This search seeks the biaxial strain in the (110) plane for which the density of GaAlP2 (P-4m2) equals 3.27 g/cm³ within 0.01 g/cm³. All runs are LDA calculations in VASP 6.6.1. Only the settings 0, +1.2, +2.4 and +3.6 % are available for calculation.

A first calculation at 0 % gives 3.31 g/cm³.

The search has so far given a value that is too high. We used the fact that stretching a crystal usually lowers its density to choose the next setting. That setting is +1.2 %. The result is 3.27 g/cm³. The deviation from 3.27 g/cm³ is within the tolerance. In total, the search took two runs.